PBEsol calculations in PySCF are used to find at which biaxial strain in its plane the band gap of NbReS4 (single layer) equals 1.04 eV, within 0.02 eV. Before these calculations, all structures were relaxed with PBE. The accessible settings are limited to 0, +0.8, +1.6 and +2.4 %, and no intermediate values can be run.

The first run, at +1.6 %, gives 0.88 eV. The result lies below the target, but one run cannot tell which way to move. At +2.4 %, the second run gives 0.72 eV. Drawing a straight line through the last two results points to about +0.80 %. At +0.8 %, the nearest setting available, the result is 1.04 eV. That result lies within the tolerance, so the search stops here after three runs.

Listed in the following table are all runs, in the order they were made.

| strain (%) | band gap (eV) |
|---|---|
| 1.6 | 0.88 |
| 2.4 | 0.72 |
| 0.8 | 1.04 |